Among 14 crystals that contain silicon, the task is to identify a crystal whose minimum direct gap equals 5.18 eV within 0.20 eV. Each candidate in turn is calculated with SCAN in GPAW. The following table collects the formation energy of every candidate, taken from earlier calculations.

```
candidate     structure  formation energy (eV/atom)
TiNiSi     half-Heusler                       -0.85
Si3Sn             P-4m2                        0.14
HfNiSi     half-Heusler                       -0.88
SiC         zinc blende                       -0.31
Si6GeSn           P-42m                        0.09
SiC            wurtzite                       -0.30
SiGe           wurtzite                        0.04
In2SiF6           Fm-3m                       -2.69
Tl2SiF6           Fm-3m                       -2.79
SiC              P6_3mc                       -0.31
HfSiC2              R3m                       -0.12
Ru4SiGe3             R3                       -0.45
K2SiF6            Fm-3m                       -3.38
SiGe        zinc blende                        0.03
```

The choice was guided by a trend seen in earlier results for crystals that contain silicon, namely that a higher formation energy mostly comes with a smaller minimum direct gap. The search begins with Ru4SiGe3, for which the calculation gives 0.34 eV. Since the result lies below the target, the next candidate should have a lower formation energy. This is Tl2SiF6, with -2.79 eV/atom, and its calculation gives 5.27 eV. This value meets the target within the tolerance, so this crystal is the one being looked for.